Matching a wanted minimum direct gap among crystals of space group P3m1

Here the aim is to find, among 14 crystals of space group P3m1, one with a minimum direct gap of 1.7 eV, within 0.1 eV. The calculations use PBE in Quantum ESPRESSO 7.5 and cover one candidate at a time. All structures had first been relaxed with PBEsol. For each candidate, the known mean atomic mass is listed below.

```
candidate    mean atomic mass (u)
Sc2Ga3BiN6                  49.34
AlB3N4                      14.43
Si5SnC6                     27.60
Sc2BN3                      23.79
ScBN2                       20.95
AlGa2P3                     43.23
Zn3Cd2HgTe6                115.60
Zn8SeS7                     51.65
SiPbP2                      74.31
CdZnS2                      60.48
AlB3P2N2                    18.67
Zn6CdHgS8                   60.11
Al2InSb3                    89.01
AlGa5As6                    68.76
```

For crystals of space group P3m1, a higher mean atomic mass mostly goes with a smaller minimum direct gap. The search uses this as a guide.

The search starts with Zn6CdHgS8. It gives 0.9 eV. The value is too low. So the search moves to a lower mean atomic mass. The next candidate is Sc2Ga3BiN6 (49.34 u), which gives 1.6 eV. This crystal is the one sought. The search took two runs.